## Selecting from crystals that contain zinc by band gap

Using HSE06 in VASP, we calculate the band gap of 12 crystals that contain zinc one by one until a value of 1.2 eV, within 0.1 eV, is found. The crystal structures had been relaxed with PBEsol before these calculations. Each candidate's mean atomic mass is available beforehand and is shown below.

| candidate | mean atomic mass (u) |
|---|---|
| Zn2NCl (P3m1) | 45.05 |
| ZnSnBr6 (R-3) | 82.94 |
| Sc2ZnSiO6 (P-6m2) | 27.94 |
| Mg3ZnSe4 (P3m1) | 56.77 |
| ZnCdGeO4 (Imma) | 44.92 |
| MgZnHgTe3 (P3m1) | 112.18 |
| MgZnTe2 (P-4m2) | 86.22 |
| Mg2Zn3Cd3O8 (Pm) | 44.37 |
| MgZn2BeS4 (R3m) | 36.54 |
| Mg3ZnF8 (Cmmm) | 24.19 |
| Zn3CdS4 (P3m1) | 54.60 |
| Zn2HgS3 (P3m1) | 71.25 |

Earlier results for crystals that contain zinc show a tendency for the band gap to be smaller when the mean atomic mass is higher. This is used to guide the selection.

1. Starting with Zn3CdS4, we obtain a band gap of 2.8 eV.
2. This is too high, so a crystal with a higher mean atomic mass comes next: ZnSnBr6, whose mean atomic mass is 82.94 u. It gives 1.8 eV.
3. The result lies above the target. Moving to a higher mean atomic mass, we calculate MgZnTe2 (mean atomic mass 86.22 u) and find 2.5 eV.
4. Against the expected trend, MgZnTe2 moves the result away from the target, which shows that the mean atomic mass is not all that counts. We continue the search. Since the result is too high, the next candidate should have a higher mean atomic mass. We choose MgZnHgTe3, with 112.18 u, and obtain 1.2 eV.

No further crystals need to be examined, since this one meets the target within the tolerance.